## Determination of the biaxial strain in the (001) plane that sets the density of La2TeO2 (I4/mmm)

Target: a density of 6.424 g/cm³ for La2TeO2 (I4/mmm), within 0.020 g/cm³. Parameter: biaxial strain in the (001) plane. Method: PBEsol in Quantum ESPRESSO 7.5. Only the settings 0, +1.5, +3 and +4.5 % can be run.

At 0 %, the calculated value is 6.745 g/cm³. Stretching a crystal usually lowers its density, and the value so far is too high. The next run accordingly uses +3 % and yields 6.519 g/cm³. The linear estimate is +4.3 %. The next run is therefore at +4.5 %, and it gives 6.417 g/cm³. The deviation from the target is within the tolerance, which ends the search.